Tuning the mean nearest-neighbour distance of Pd5PtSi3 (Amm2) by thickness of a film with (010) faces

The aim is the thickness of a film with (010) faces that brings the mean nearest-neighbour distance of Pd5PtSi3 (Amm2) to 2.426 Å within 0.002 Å. The calculations use r2SCAN in the unnamed code. Calculations are available only at 5.6, 11.1, 16.7 and 22.2 Å.

The calculation at 11.1 Å, the starting point, gives 2.407 Å. The result lies below the target. To establish the direction, a second run at 5.6 Å is needed, and it gives 2.377 Å.

The last step went the wrong way, so we try 16.7 Å on the other side. This gives 2.421 Å. Since the last step approached the target without reaching it, we go further, to 22.2 Å, and obtain 2.427 Å. The result meets the target of 2.426 Å within the tolerance, ending the search after four runs.